# Worked example: the biaxial strain in the (001) plane at which AlIn3N4 (Pm) reaches a given mean nearest-neighbour distance

The task is to find the biaxial strain in the (001) plane at which AlIn3N4 (Pm) has a mean nearest-neighbour distance of 2.043 Å, within 0.002 Å. Each trial is an r2SCAN calculation in VASP. The settings at which a run can be made are -3, -1.5, 0, +1.5 and +3 %, and none besides.

A first calculation at 0 % yields 2.021 Å.
It is known that stretching a crystal usually moves its atoms apart. With the present result too low, that points us towards +3 %, and the calculation there gives 2.043 Å.
This is within the tolerance, so the search stops here.